Biaxial strain in the (110) plane and the maximum zone-centre phonon frequency without LO shift of LiInO (P4/mmm)

For LiInO (P4/mmm), we look for the biaxial strain in the (110) plane at which the maximum zone-centre phonon frequency without LO shift equals 446 cm⁻¹ within a tolerance of 4 cm⁻¹. The answer is found by running PBEsol calculations in VASP 6.6.1 at several settings. Because runs are possible only at 0, +1.5, +3 and +4.5 %, any setting outside this list lies beyond what the data set can address.

The search begins at 0 %, where the result is 368 cm⁻¹. The search began at one end of the settings, where the result turned out too low. Only one direction was left open after that, and the following run, at +3 %, gave 400 cm⁻¹. Moving in the same direction as before, since the previous step fell short, the next run at +4.5 % yields 444 cm⁻¹. With this the search was complete, since the result is within the tolerance.

All of the runs discussed so far are collected in the following table, in the order in which they were made.

| strain (%) | max. phonon at Γ, no LO shift (cm⁻¹) |
|---|---|
| 0 | 368 |
| 3 | 400 |
| 4.5 | 444 |